Dependence of the change in volume per atom of Sr2H2BrCl (P4mm) on pressure

For Sr2H2BrCl (P4mm), the pressure was sought at which the change in volume per atom equals -13.68 % to within 0.70 %, using UPET 0.3.1 with PET-OMAD-S. Runs can be carried out at 4, 8, 12 and 16 GPa and at no other settings.

The search was started at 4 GPa, where a value of -8.41 % was obtained. A value that was too high was obtained with the first run, which used an extreme setting. Settings on one side only are left to be tried. 8 GPa was run next and yielded -14.04 %. This is within the tolerance of the target, and the search was ended after two runs.